The question is simple: for which biaxial strain in the (0001) plane does the mean nearest-neighbour distance of Ga2In3Sb5 (R3m) come to 2.6788 Å, within a margin of 0.0020 Å? Calculations with LDA in CP2K supply the answer. The calculations can only be run at a fixed set of settings, however: -3, -2, -1 and 0 %.

At 0 %, the starting point, the result is 2.6948 Å.
So far the value is too high. Since stretching a crystal usually moves its atoms apart, the next setting to try is -2 %, which gives 2.6745 Å.
The runs at -2 % and 0 % fall either side of the target, so -1 %, lying between them, comes next. The result is 2.6845 Å.
No available setting hits the target. The neighbouring settings -2 % and -1 % bracket 2.6788 Å, yet both miss it by more than the tolerance allows. The nearest result comes from -2 %, with 2.6745 Å. Interpolating linearly between them puts the target at roughly -1.6 %.

For reference, all the runs are gathered in the table that follows, in the order they were made.

| strain (%) | mean nearest-neighbour distance (Å) |
|---|---|
| 0 | 2.6948 |
| -2 | 2.6745 |
| -1 | 2.6845 |